This section finds the share of N replaced by C that gives Ti3NbN4 (Cmmm) a lattice parameter b of 8.5136 Å. The tolerance is 0.0030 Å. PBEsol calculations in VASP are used. The choice of setting is limited to 0, 6.25, 12.5 and 25 %.

First run: 12.5 %, giving 8.5327 Å. The value is too high, and the direction is not yet known. A run at 0 % gives 8.5068 Å. Next is 6.25 %, which lies between 0 % and 12.5 %, where the target is bracketed. It gives 8.5155 Å. The target is met within the tolerance, and the search is complete.